There are 12 crystals that contain nitrogen to choose from. We want one with a Young's modulus of 314.67 GPa, give or take 10.00 GPa. We calculate one candidate at a time with r2SCAN+D3(BJ) in the unnamed code. Below is the formation energy of each candidate. These numbers are from earlier calculations.

```
candidate,formation energy (eV/atom)
YSc2InN4 (P2/m),-1.60
AsPN2F4 (Cm),-1.51
Ba6GaN5 (P6_3/mcm),-0.67
NaScZn4N4 (P2/m),-0.49
AsNF2 (Cmc2_1),-1.09
TeH4CN2 (P2_1/c),-0.10
YScGaN3 (P3m1),-1.43
Sc4CN3 (Pm-3m),-1.77
Sc3Ga2InN6 (R3),-1.19
CuH12C4Br2N20 (P4nc),-0.04
Sc4C3N (Pm-3m),-0.80
MgGeN2 (P3m1),-0.56
```

Earlier results for crystals that contain nitrogen show a trend. Those with a higher formation energy mostly have a lower Young's modulus. I used this to choose the next candidate.

The search begins with TeH4CN2. Its Young's modulus is 12.50 GPa. Since the result is too low, we look for a lower formation energy. AsPN2F4 has -1.51 eV/atom. Its result is 17.72 GPa. The result is below the target. The next candidate should have a lower formation energy. We choose Sc4CN3, at -1.77 eV/atom. It gives 354.02 GPa. The last two results give a linear estimate of about -1.74 eV/atom for the formation energy. Among those left, YSc2InN4 (P2/m) is nearest, at -1.60 eV/atom. It gives 325.56 GPa. The closest result was YSc2InN4 (P2/m)'s, at 325.56 GPa. It is still outside the range where the wanted crystal should be. That range is -1.60 eV/atom to -1.51 eV/atom for the formation energy, based on the results so far and the search rule. No untried candidate falls inside it, so the search ends here.